### Setting the strain normal to the plane of GaBO3 (R-3c) through the biaxial strain in the (0001) plane

The goal is a strain normal to the plane of −0.791 % for GaBO3 (R-3c), within 0.200 %. We look for the biaxial strain in the (0001) plane that gives it. The runs use PBEsol in VASP. The catch is that runs exist for -2.4, -1.2, +1.2 and +2.4 % and for nothing in between.

We start at +2.4 %. The result is −1.802 %. Right now we are too low. From physics, a crystal that is stretched in a plane usually gets thinner across it. So the next run should use −1.2 %. That run gives 0.991 %. Draw a straight line through the last two runs. It hits the target at about +1.1 %. The nearest setting we can use is +1.2 %, and it gives −0.929 %. That meets the target. At +1.2 % the value is −0.929 %. It took three runs.